Calculations with OFR2 in VASP 6.6.1 determine the share of Mg replaced by Be at which the maximum gap near the Fermi level of MgTe (wurtzite) comes to 2.743 eV, within 0.002 eV. Structures had been relaxed with HSE06 before these calculations. Runs can be performed at 0, 4.17, 6.25 and 12.5 % and at no other setting.

The search begins at 12.5 %, giving 2.540 eV. With the first run at an extreme setting giving too low a value, the search can continue on one side only. It continues with 6.25 %, which gives 2.742 eV. This meets the target within the tolerance, and no further runs are needed.